Effect of biaxial strain in its plane on the film height of VWS4 (single layer), with a target value in view

At which biaxial strain in its plane does the film height of VWS4 (single layer) reach 3.02 Å, within 0.01 Å? I answer this with PET-OMat-S calculations in UPET. Available settings: -3, -1.5, 0, +1.5 and +3 %. Calculations at other settings are not possible.

My first run is at +1.5 %. It gives 3.04 Å. That is too high, and one run does not show which way to go, so I try +3 %. It gives 3.01 Å. The search ends at +3 %, which gives 3.01 Å, within the tolerance. It took two runs.